Calculations with WC in SIESTA are used to find the pressure that gives Pt (fcc) a density of states near the Fermi level of 1.760 states/eV per atom, with a tolerance of 0.008 states/eV per atom. Runs are available at 0, 5, 10 and 20 GPa and at no intermediate or further settings.

At 0 GPa, the first calculation gives 1.801 states/eV per atom. With the first run at the edge of the range giving too high a value, the search could only move in one direction. 5 GPa was therefore used next and gave 1.757 states/eV per atom. With 1.757 states/eV per atom at 5 GPa, the target is met after two runs. Interpolated between the calculated points, the setting for exactly 1.760 states/eV per atom is about 4.66 GPa.